## Finding the biaxial strain in the (001) plane that gives TaNbO5 (Pmm2) a chosen volume per atom

We want the biaxial strain in the (001) plane at which TaNbO5 (Pmm2) has a volume per atom of 12.540 Å³. A deviation of up to 0.030 Å³ is acceptable. The calculations use PBE in VASP. Only the settings -1, 0, +1 and +2 % are open to us.

The starting point is +2 %. There the value is 13.036 Å³. At this point the value is too high. A known fact helps here: stretching a crystal usually gives it more volume. It points the search toward 0 %. The value for 0 % is 12.693 Å³. Fitting a straight line to the last two runs gives about -0.9 %. So the next run is at -1 %. It gives 12.531 Å³. This falls within the tolerance. No further runs are needed.